For TcN (Pm-3m), the pressure giving a volume per atom of 10.578 Å³ (within 0.009 Å³) is determined by a series of PBEsol runs in SIESTA 5.4.2. Calculations are available for 0, 1.5, 3 and 6 GPa only.

Starting at 0 GPa, a value of 10.745 Å³ is obtained. So far the value is too high. 1.5 GPa is tried next, since pressure lowers the volume per atom. It gives 10.699 Å³.

A linear estimate from the last two runs places the target at about 5.4 GPa, so the nearest available setting, 6 GPa, is used. It gives 10.572 Å³. The target of 10.578 Å³ is met within the tolerance, and the search is stopped.